Calculations with PBE, run in Quantum ESPRESSO, were set up to find the biaxial strain in the (111) plane at which the volume per atom of K2ReBr6 (Fm-3m) reached 34.40 Å³, give or take 0.09 Å³. Only a fixed set of settings was available for the simulations: -2, -1, 0, +1 and +2 %.

The initial run was made at 0 % and gave 33.53 Å³.

With the current value too low, the search drew on a basic fact: stretching a crystal usually gives it more volume. Following it, the next run was made at +2 % and gave 34.41 Å³.

That was close enough to 34.40 Å³, and the search ended after two runs.

An interpolation between the runs put the exact value of 34.40 Å³ at about +1.98 %.